Calculations with MACE-MPA-0 in MACE 0.3.16 are used to locate the strain along [0001] under uniaxial stress at which MgZn2CdO4 (R3m) has a transverse strain of -0.3 %, within 0.1 %. Calculations are available only at -2, -1, +1 and +2 %.

Beginning at +2 %, the calculation returns -0.6 %.
It is known that a crystal that is stretched in one direction usually shrinks across it. Given a result that is too low, the search continued with +1 %, which gave -0.3 %.
The value falls within the tolerance, which ends the search after two runs.